Finding the number of layers at which B4PN3 (R-3m) reaches a given minimum direct gap

Calculations with r2SCAN+D3(BJ) in GPAW are used to find a number of layers for B4PN3 (R-3m). At that setting, the minimum direct gap should equal 3.625 eV within 0.030 eV. Only the settings 1, 2, 3 and 5 layers can be computed. Values between them are not available.

The first run, at 3 layers, gives 3.438 eV. The result lies too low. A single run cannot tell us the direction. A second run at 5 layers gives 3.316 eV. The last step went the wrong way. The next run is at 1 layer, on the other side. It gives 3.923 eV. The target lies between the results at 1 layer and 3 layers. The next run is therefore at 2 layers, between the two. It gives 3.617 eV. The target of 3.625 eV is thus met. The search required four runs.